Candidates for a target effective electron mass among crystals of space group P4/nmm

This memo records a search among 8 crystals of space group P4/nmm for an effective electron mass of 0.178 mₑ within 0.020 mₑ, calculating one candidate at a time with PBE in FLEUR. Candidate minimum direct gaps from earlier calculations are tabulated below.

```json
[
  {"candidate": "PbClF", "minimum direct gap (eV)": 3.45},
  {"candidate": "PbBrF", "minimum direct gap (eV)": 2.66},
  {"candidate": "LaClO", "minimum direct gap (eV)": 4.08},
  {"candidate": "PbIF", "minimum direct gap (eV)": 2.38},
  {"candidate": "SrAgSeBr", "minimum direct gap (eV)": 0.72},
  {"candidate": "Ag2HBr", "minimum direct gap (eV)": 1.25},
  {"candidate": "ZrSO", "minimum direct gap (eV)": 0.79},
  {"candidate": "LaIO", "minimum direct gap (eV)": 3.35}
]
```

Earlier results for crystals of space group P4/nmm show that a larger minimum direct gap mostly goes with a larger effective electron mass. This guides the choice among crystals of space group P4/nmm.

First run: PbIF, giving 0.426 mₑ.

Since the value exceeds the target, Ag2HBr is chosen next for its smaller minimum direct gap of 1.25 eV. Result: 0.526 mₑ.

Against the rule of thumb, Ag2HBr moved the result away from the target. The minimum direct gap does not determine the outcome alone. The search goes on. To bring the value down, a crystal with a smaller minimum direct gap is taken: SrAgSeBr, at 0.72 eV. Its result is 0.186 mₑ.

This is the crystal sought, and the search ends.